Problem: 8 crystals of space group Fm-3m are candidates for a density of 3.403 g/cm³, within 0.300 g/cm³. We calculate them one by one with PBEsol in the unnamed code.

For each candidate, the mean atomic mass is given:

```
candidate  mean atomic mass (u)
Rb2KGaF6                  39.37
Al2Au                     83.64
Cs2GeF6                   50.27
Sr2NiMoO6                 42.59
CoW3                     152.61
RbTlF3                    69.37
WGe2                     109.70
Mg                        24.30
```

Use the trend found earlier for crystals of space group Fm-3m: a higher mean atomic mass mostly means a higher density. Candidate 1 is RbTlF3, which gives 5.457 g/cm³. This is too high, so a crystal with a lower mean atomic mass comes next: Cs2GeF6, with a mean atomic mass of 50.27 u. It gives 4.184 g/cm³. A straight line through the last two results puts the target at a mean atomic mass of about 38.55 u. Of the crystals left, Rb2KGaF6 comes nearest (39.37 u), and it gives 3.848 g/cm³. By a straight line through the last two points, the target needs a mean atomic mass near 24.93 u. Mg, with 24.30 u, is closest among the rest and yields 1.467 g/cm³. After four runs, the search for 3.403 g/cm³ stops without a match. The results and the search rule require a mean atomic mass between 24.30 u and 39.37 u, and none of the remaining candidates lies in that interval. The nearest value found was 3.848 g/cm³, for Rb2KGaF6.